## Finding a crystal with a given band gap among crystals of space group P31m that contain arsenic

Here is the question. Which of these 12 crystals of space group P31m that contain arsenic has a band gap of 1.46 eV, within 0.10 eV? We calculate the band gap one candidate at a time, with PBEsol in VASP 6.6.1. Earlier calculations already give the formation energy for each candidate. The table shows them.

```
candidate       formation energy (eV/atom)
Al2Ga3SbAs3N3                      -0.0319
Rb3As5O9                           -1.4717
Al6Sb3AsP2                         -0.2472
Al5GaAs6                           -0.4077
Al6AsN5                            -1.1837
Ga3B2SbAs3N3                        0.0066
Cs3As5O9                           -1.4897
Ca6As3Br2Cl                        -1.5940
Al2GaIn3Sb3As3                     -0.1092
Al6AsP2N3                          -0.6523
Ga6AsN5                            -0.4302
Al6As5N                            -0.5205
```

We can lean on earlier results for crystals of space group P31m that contain arsenic. In those, the band gap is mostly smaller where the formation energy is higher. So we pick candidates with that in mind. We calculate Cs3As5O9 first and get 3.05 eV. Too high. We move to Al6AsP2N3, whose formation energy is higher at -0.6523 eV/atom. That gives 0.00 eV. The last two results define a straight line. That line reaches the target near a formation energy of -1.0532 eV/atom. So we take Al6AsN5, at -1.1837 eV/atom, and get 2.74 eV. Here is where the search ends. The results so far, together with the rule we searched by, put the wanted crystal at a formation energy between -1.1837 eV/atom and -0.6523 eV/atom. None of the untried candidates falls in that window. The closest we got was Al6AsN5, at 2.74 eV. That took three runs in total.